Using PBE+D3(BJ) in GPAW, we searched for the pressure at which the volume per atom of TaWSe2S2 (P3m1) equalled 18.16 Å³ within 0.08 Å³. The available settings were 0, 2, 4 and 6 GPa, and no calculations were made between or beyond them.

At 6 GPa, the first calculation gave 17.72 Å³. Given a value that was too low, and given that pressure lowers the volume per atom, the search moved to 2 GPa. The calculation returned 18.62 Å³.

According to a straight line through the two latest points, the target lay near 4.0 GPa. A run at 4 GPa, as close to this as possible, gave 18.13 Å³. With 18.13 Å³ at 4 GPa, the target of 18.16 Å³ was met after three runs.

Each of the runs above appears in the table below, listed in the order of calculation.

| pressure (GPa) | volume per atom (Å³) |
|---|---|
| 6 | 17.72 |
| 2 | 18.62 |
| 4 | 18.13 |